Selecting a crystal by density of states near the Fermi level from films with (010) faces

Which of 15 films with (010) faces has a density of states near the Fermi level of 0.555 states/eV per atom, within 0.030 states/eV per atom? We calculate the density of states near the Fermi level for one candidate at a time with PBE in GPAW. The following table lists the mean nearest-neighbour distance for each candidate, taken from earlier calculations.

\begin{tabular}{lrrr}
\hline
candidate & crystal structure & film & mean nearest-neighbour distance (Å) \\
\hline
TiW5(010) & Cmmm & 6.7 Å & 2.7172 \\
CoCuSi2(010) & Pmc2\_1 & 11.5 Å & 2.3164 \\
NiPtSi2(010) & Pmn2\_1 & 10.8 Å & 2.3516 \\
CuAu(010) & C2/m & 5.5 Å & 2.6723 \\
Ba2Sc2Si2GePb(010) & – & 8 Å, Pb at the surface & 2.7910 \\
BaScSiGe(010) & Amm2 & 8.5 Å & 2.7532 \\
Lu2Al2InAs(010) & Amm2 & 4.2 Å & 2.8237 \\
Ti2TaC3(010) & Immm & 8.8 Å & 2.1293 \\
VWSi2Ge2(010) & Cmmm & 12.0 Å & 2.5778 \\
TiMoSi2(010) & – & 8 Å, Mo at the surface & 2.6406 \\
Ti2AlPt2Si3(010) & – & 9 Å, Al at the surface & 2.4528 \\
Ni2SiGe(010) & Pmc2\_1 & 5.7 Å & 2.2841 \\
Al3Ag(010) & C2/m & 8.9 Å & 2.7455 \\
TiAl4Cu(010) & Amm2 & 5.9 Å & 2.6753 \\
TiVSi4(010) & P2\_1/m & 7.1 Å & 2.4519 \\
\hline
\end{tabular}

The search draws on earlier results for films with (010) faces, which show that a larger mean nearest-neighbour distance mostly comes with a higher density of states near the Fermi level.

First, we calculate BaScSiGe(010) and obtain 0.942 states/eV per atom.

This is too high, so the next candidate has a smaller mean nearest-neighbour distance: NiPtSi2(010), at 2.3516 Å. It gives 0.353 states/eV per atom.

Joining the last two results by a straight line gives a mean nearest-neighbour distance of roughly 2.4893 Å. We take Ti2AlPt2Si3(010) (2.4528 Å), the nearest candidate left, and obtain 0.605 states/eV per atom.

A straight line through the last two results puts the target at a mean nearest-neighbour distance of about 2.4327 Å. Of the remaining candidates, TiVSi4(010) comes nearest (2.4519 Å) and gives 0.548 states/eV per atom.

That identifies the crystal in question, which ends the search after four runs.